Candidates from a set of 12 crystals that contain aluminium are calculated in turn, with PBE in the unnamed code, until one has a Young's modulus within 7 GPa of 59 GPa.

For each candidate, the formation energy is already available from previous calculations.

| candidate | structure | formation energy (eV/atom) |
|---|---|---|
| Al2Ga2As3P | Fmm2 | -0.443 |
| Al4AsP3 | I2_12_12_1 | -0.597 |
| Al2AsP | R-3m | -0.279 |
| Al2Ga3InN6 | Cm | -0.616 |
| Al4AsP3 | Amm2 | -0.594 |
| AlGa2In2Sb5 | R3m | -0.124 |
| Al2In4As5P | P1 | -0.324 |
| Mn2AlGa | Pmmm | -0.209 |
| Al3Ga2InP6 | Cm | -0.494 |
| Al5GaAs6 | P31m | -0.460 |
| LaAl3O6 | R3 | -2.987 |
| Al8Fe4Co3Ni | Pm-3m | -0.480 |

Earlier results for crystals that contain aluminium show that those with a higher formation energy mostly have a lower Young's modulus. This guides the choice.

For the first candidate, Al2Ga3InN6, the calculated Young's modulus is 241 GPa.

The result exceeds the target. The next candidate should have a higher formation energy, and AlGa2In2Sb5, at -0.124 eV/atom, is chosen. It yields 59 GPa.

The target was 59 GPa. This crystal meets it within the tolerance, so the search stops here.